This search concerns Zn3SeS2 (P3m1): which biaxial strain in the (0001) plane brings its density to 4.349 g/cm³, within 0.008 g/cm³? Each run is a calculation with Stillinger-Weber in LAMMPS. The runs are restricted to the settings 0, +1.2, +2.4 and +3.6 %. Intermediate values cannot be computed.

Starting at +1.2 %, the result is 4.454 g/cm³. As stretching a crystal usually lowers its density, and the present result is too high, the setting +3.6 % lies on the appropriate side. Its run gives 4.345 g/cm³.

The target is 4.349 g/cm³, and this result falls within the tolerance. The search ends after two runs. Interpolating between the runs gives about +3.51 % for a value of exactly 4.349 g/cm³.